The search looks for the biaxial strain in the (0001) plane that brings the mean nearest-neighbour distance of MgZnO2 (R-3m) to 2.1365 Å within 0.0010 Å, using PBEsol calculations in VASP. Calculations can be run at 0, +0.8, +1.6 and +2.4 % and at no other settings.

A first run at 0 % yields 2.1112 Å.

With the value too low, the search moves toward +1.6 % because stretching a crystal usually moves its atoms apart. That run gives 2.1283 Å.

A straight line through the last two runs reaches the target at about +2.37 %. The nearest available setting, +2.4 %, gives 2.1369 Å.

The result lies within the tolerance of the target, and the search stops after three runs.